Which of 11 crystals that contain nitrogen has a density of 4.018 g/cm³, to within 0.400 g/cm³? To answer this, candidates are calculated one after another with SevenNet-0 in SevenNet 0.13.0.

The mean atomic mass of each candidate is already known and is listed below.

```
candidate            mean atomic mass (u)
V2CrWN4 (P-3m1)                      49.2
WMoN2 (Cc)                           77.0
MgSnN2 (R3m)                         42.8
Si2Ge3SnN8 (Pm)                      36.1
Zr3Hf2AlN6 (C2)                      61.8
Y2Si3N4O3 (P-42_1m)                  30.5
W5Mo2N7 (P-6m2)                      86.4
Hf2NO (R-3m)                         96.7
MoSiN2 (P6_3/mmc)                    38.0
Sc7AlN8 (C2/m)                       28.4
ZnN2O6 (Pa-3)                        21.0
```

The choice of candidates is guided by earlier results for crystals that contain nitrogen, in which a higher mean atomic mass mostly accompanies a higher density.

The search begins with Hf2NO, which gives 13.938 g/cm³. Since the result is too high, the search moves to a lower mean atomic mass. The candidate MoSiN2, whose mean atomic mass is 38.0 u, gives 6.790 g/cm³. As the result exceeds the target, the next candidate should have a lower mean atomic mass. Sc7AlN8, at 28.4 u, is chosen and yields 4.246 g/cm³. The search among the crystals is therefore complete, with this crystal meeting the target of 4.018 g/cm³.